At which strain along [1-100] under uniaxial stress does the minimum optical phonon frequency of WN (WC type) reach 395.1 cm⁻¹, within 0.5 cm⁻¹? We answer this with PET-MAD-S 1.6 calculations in UPET 0.3.1. The available settings are 0, +1.2, +2.4 and +3.6 %. Runs at any other setting are not possible.

We begin with 0 % and obtain 399.8 cm⁻¹. The first run used the setting at one end of the range, and its result was too high. Only settings on one side remain. The next run uses +1.2 % and gives 398.5 cm⁻¹.

A linear estimate puts the target at about +4.3 %. We choose the nearest setting, +3.6 %. The run gives 390.5 cm⁻¹. We draw a straight line through the last two results. It meets the target near +2.2 %. We run at +2.4 %, the closest setting, and get 395.3 cm⁻¹. This is close enough to 395.1 cm⁻¹. The search ends after four runs.